Looking for the biaxial strain in the (001) plane that gives SiGeO4 (Cmmm) the wanted mean nearest-neighbour distance

Goal for SiGeO4 (Cmmm): find the biaxial strain in the (001) plane at which its mean nearest-neighbour distance reaches 1.8357 Å, within 0.0006 Å. We calculate this with PBE in CP2K 2026.2. The available settings are limited to -3, -1.5, 0, +1.5 and +3 %, and the answer must be sought among these.

The first run, at 0 %, gives 1.8252 Å. The value so far is too low. Since stretching a crystal usually moves its atoms apart, the next run uses +3 %, which gives 1.8359 Å. That matches 1.8357 Å within the tolerance. Search finished.